For CaF2 (fluorite), the biaxial strain in the (001) plane is varied until the calculated volume per atom equals 12.96 Å³ within 0.03 Å³. All runs use PBEsol in VASP. Calculations are available only at the settings -3, -2, -1 and 0 %.

The first run, at 0 %, gives 13.32 Å³. At this stage the value was too high. It is known that stretching a crystal usually gives it more volume. The search therefore turned to -1 %, and the result was 13.13 Å³. A straight line fitted to the previous two runs crosses the target at about -1.9 %. The next calculation uses the closest available setting, -2 %, and yields 12.94 Å³. That result is within the tolerance, and the search is complete after three runs.